Calculations with PET-OMat-S+D3(BJ) in UPET 0.3.1 are used to find the pressure at which the lattice parameter a of AlInO3 (P6_3/mmc) equals 3.250 Å within 0.002 Å. The available settings are 0, 3, 6 and 9 GPa. No other setting can be run.

Starting at 0 GPa, the result is 3.268 Å. It is known that pressure usually shortens the lattice parameters. Because the current value is too high, the next run used 6 GPa and obtained 3.235 Å. A straight line through the last two runs reaches the target at about 3.3 GPa. The nearest available setting, 3 GPa, gives 3.251 Å. Since the result is within the tolerance, the search ends.

All runs are collected in the following table in the order they were carried out.

```
pressure (GPa)	a (Å)
0	3.268
6	3.235
3	3.251
```